For CuTe (Pmmn), which share of Te replaced by Bi brings the lattice parameter b to 3.94 Å, give or take 0.01 Å? We find out by running PBE+D3 in CP2K. Only the settings 0, 6.25, 12.5 and 25 % can actually be computed here.

A first run at 12.5 % comes out at 3.99 Å.
That is too high, and one run cannot tell us which way to go, so we try 6.25 % next. It gives 4.00 Å.
Wrong direction. Going to the other side, at 25 %, we get 3.94 Å.
That is within the tolerance, so the search ends here after three runs.